**PbO2 (rutile): share of Pb replaced by Sn required for a target volume per atom**

For PbO2 (rutile), the share of Pb replaced by Sn giving a volume per atom of 12.698 Å³ within 0.100 Å³ is located with PBE+D3 calculations in CP2K 2026.2. Computations were restricted to 0, 25, 75 and 100 %.

The calculation at 0 % comes first and gives 14.930 Å³.
The first run, at the limit of the available settings, gave too high a value. Only the settings on one side are left, and 25 % is tried next: 14.340 Å³.
From a straight line through the last two results, the target lies at about 95 %. We run at 100 %, the nearest setting available, and obtain 12.714 Å³.
This is within tolerance of the target, and the search ends.